We want to find the biaxial strain in the (10-10) plane at which Ti6VSiC4 (P-6m2) has a maximum atomic spin moment of 0.894 μB, give or take 0.010 μB. To find it, we run PBEsol calculations in SIESTA 5.4.2. The available settings are limited to 0, +1, +2 and +3 %.

Starting at 0 %, the result is 0.682 μB. The first run already used a setting at one end of the range, and its result came out too low. That leaves only the settings on one side, so the next run uses +2 %, which gives 0.858 μB. The step was in the right direction, so we keep going and run at +3 %. The result is 0.887 μB. This is close enough to the target, and no further runs are needed.